**Pressure as a control parameter for the mean nearest-neighbour distance of ZrN (rock salt)**

For ZrN (rock salt), the pressure is sought at which the mean nearest-neighbour distance comes to 2.2839 Å, with a tolerance of 0.0010 Å. Each run is a TPSS calculation in VASP. Calculations are available only at 0, 2, 4, 6 and 8 GPa.

A first calculation at 0 GPa yields 2.2958 Å.

It is known that pressure usually brings the atoms closer together. Given a result that is too high, the search continued with 4 GPa, which gave 2.2843 Å.

This meets the target 2.2839 Å within the tolerance, and no further run is needed.